Calculations with MACE-MPA-0+D3(BJ) in MACE were run to find the biaxial strain in the (0001) plane that brings the density of Al4Se3S (P3m1) to 3.17 g/cm³, within 0.01 g/cm³. Calculations can only be run at 0, +0.8, +1.6 and +2.4 %.

The first run, at 0 %, gives 3.26 g/cm³. It is known that stretching a crystal usually lowers its density. As the current value is too high, the next setting is +0.8 %, and it gives 3.23 g/cm³.

Drawing a straight line through the last two results puts the target near +2.40 %, so the next run is at +2.4 %. It gives 3.17 g/cm³. This lies within the tolerance, and the search ends here.